Calculations with r2SCAN in VASP are used to find the strain along [110] under uniaxial stress at which MgSiP2 (I-42d) attains a mean nearest-neighbour distance of 2.310 Å, to within 0.001 Å. Calculations are available only at the settings -4.5, -3, -1.5 and 0 %.

A first calculation at 0 % yields 2.323 Å. Physical reasoning fixes the next step. The present value is too high, and stretching a crystal usually moves its atoms apart, so the search continues with −1.5 %, giving 2.316 Å. Following a straight line through the two latest results leads to about −2.8 %. The nearest setting, −3 %, produces 2.310 Å. This is within the tolerance, and the search ends after three runs.

The following table gives all runs in the order in which they were carried out.

```
strain (%),mean nearest-neighbour distance (Å)
0,2.323
-1.5,2.316
-3,2.310
```